Aim: find the strain along [100] under uniaxial stress at which W3MoO12 (I4mm) has a median optical transition energy of 5.692 eV, within 0.030 eV. Calculations with r2SCAN (shifted to the G0W0@r2SCAN gap) in VASP 6.6.1. Runs can be set up at -2.4, -1.2, 0, +1.2 and +2.4 %. Intermediate settings are not possible.

First run at 0 %: 5.368 eV. Below target. To find the direction, a second run at -2.4 %: 5.676 eV. The target was 5.692 eV, and this result is within tolerance. Done.